At which biaxial strain in the (001) plane does the density of states near the Fermi level of TiCrCN (Cm) come to 0.513 states/eV per atom within 0.004 states/eV per atom? This was determined from a series of LDA calculations performed with VASP 6.6.1. Prior to these calculations, the geometries were optimised with PBEsol. Runs are available at -2.4, -1.2, 0, +1.2 and +2.4 % and at no other settings.

We began at 0 %, which yields 0.538 states/eV per atom.

The value is too high. A further run at -1.2 % was needed to determine the direction of the trend, and gives 0.566 states/eV per atom.

A straight line through the last two runs reaches the target at about +1.1 %. The nearest available setting is +1.2 %, which gives 0.522 states/eV per atom.

The change is in the correct direction but too small. A run at +2.4 %, further along, gives 0.511 states/eV per atom.

This meets the target within the tolerance, and the search is therefore complete.

An interpolation of the results places the exact target of 0.513 states/eV per atom at about +2.18 %.